### Li2FeTe2 (P-4m2): the biaxial strain in the (001) plane needed for a target mean nearest-neighbour distance

For Li2FeTe2 (P-4m2), the biaxial strain in the (001) plane is sought that brings the mean nearest-neighbour distance to 2.6809 Å, within 0.0007 Å, using PBEsol calculations in VASP. Calculations are available only at -1, -0.5, 0 and +0.5 %.

The search starts at 0 %, which gives 2.6790 Å.

So far the result is too low. Because stretching a crystal usually moves its atoms apart, the search moves to +0.5 %. The result there is 2.6826 Å.

Between 0 % and +0.5 % the result crosses 2.6809 Å, yet neither setting falls within tolerance. The nearer of the two is +0.5 %, giving 2.6826 Å. Interpolating linearly between them gives about +0.26 % for the target.